Calculations with GFN1-xTB, performed in tblite, were used to establish at which biaxial strain in the (001) plane the volume per atom of SiSn (Pmma) came to 26.671 Å³ within a tolerance of 0.030 Å³. Only the settings -1.5, -0.75, 0, +0.75 and +1.5 % were accessible to the calculations.

The search began at 0 %, where the result was 26.898 Å³. The current value was too high, and because stretching a crystal usually gives it more volume, the search turned to the side this implied. At -1.5 % the result was 26.608 Å³. With the target enclosed by the runs at -1.5 % and 0 %, the next calculation was carried out at -0.75 % and yielded 26.755 Å³. The search ended without a setting inside the tolerance. Results at the adjacent settings -1.5 % and -0.75 % bracketed the target of 26.671 Å³, with -1.5 % the closer at 26.608 Å³. Interpolating linearly, the target would have been reached at roughly -1.18 %.